## Target elastic constant C13 search across crystals that contain arsenic

We search 11 crystals that contain arsenic for one with an elastic constant C13 of 38.10 GPa, give or take 5.00 GPa, running MACE-MPA-0 in MACE for one candidate at a time. For each candidate, the mean nearest-neighbour distance is already known from earlier calculations. The table collects these values.

```
candidate   structure  mean nearest-neighbour distance (Å)
AlInAs2           R3m                                2.519
KMg4As2P       P4/mmm                                2.766
Al2SbAs         P-4m2                                2.544
CrCoAsP          P3m1                                2.321
WAs2           I4/mmm                                2.694
MnWAsP           P3m1                                2.359
RbLuAsI           R3m                                3.065
Nb2SiAs      P6_3/mmc                                2.546
TbCdAs          P-6m2                                2.848
In4SbAsP2       P-4m2                                2.646
Be2GeSnAs4        I-4                                2.344
```

Earlier results for crystals that contain arsenic show that those with a larger mean nearest-neighbour distance mostly have a lower elastic constant C13. This guides the choice of candidates.

First candidate: MnWAsP. Its elastic constant C13 comes out at 140.11 GPa. Since the value is too high, we try TbCdAs, which has a larger mean nearest-neighbour distance (2.848 Å). Result: 41.00 GPa. This crystal fits 38.10 GPa, so the search closes after two runs.